# Which of the films that contain germanium has the desired ionisation energy?

The question is which of 14 films that contain germanium has an ionisation energy of 4.96 eV, within 0.10 eV. The ionisation energy was calculated for one candidate at a time, with LDA in GPAW 26.7.0. The geometries used here come from an earlier relaxation with PBEsol.

Earlier calculations provide the band gap for every candidate, as shown in the following table.

| candidate | crystal structure | film | band gap (eV) |
|---|---|---|---|
| Ge2SnTe2Se(010) | Cm | 8.3 Å | 0.7 |
| Ge3Sn(11-20) | P3m1 | 4.2 Å, H-capped | 2.5 |
| Ge3N4(0001) | P6_3/m | 7.7 Å | 0.8 |
| Ca2ZrGeB2P2(100) | – | 8 Å, Zr at the surface | 0.3 |
| MgGeN2(11-20) | P3m1 | 9.6 Å | 0.8 |
| GeTe(11-20) | R3m | 8.3 Å | 0.6 |
| Ge2N2O(010) | Cmc2_1 | 11.6 Å | 1.9 |
| GeSnO4(001) | P2_1/c | 10.2 Å | 0.8 |
| K2GeF6(10-10) | P-3m1 | 19.5 Å | 5.8 |
| Si3Ge(11-20) | R3m | 11.6 Å, H-capped | 0.8 |
| CdGeAsP(11-20) | R3m | 8.2 Å | 0.4 |
| GeSn(11-20) | P3m1 | 4.3 Å, H-capped | 1.5 |
| GeS(11-20) | R3m | 5.6 Å | 0.8 |
| Si5Ge(010) | Imm2 | 5.8 Å, H-capped | 1.4 |

For films that contain germanium, previous results indicate that the band gap and the ionisation energy tend to rise together: where the band gap is larger, the ionisation energy is mostly higher as well. This informs the order of candidates.

1. The first candidate is Ge2N2O(010), with a calculated ionisation energy of 6.79 eV.
2. That is too high, so the next candidate should have a smaller band gap: Ca2ZrGeB2P2(100), at 0.3 eV. It gave 3.43 eV.
3. Since the result is below the target, I chose a crystal with a larger band gap, namely GeSn(11-20) (1.5 eV), which gave 4.94 eV.

This crystal is accordingly the one that was being looked for, and no further candidates need to be examined.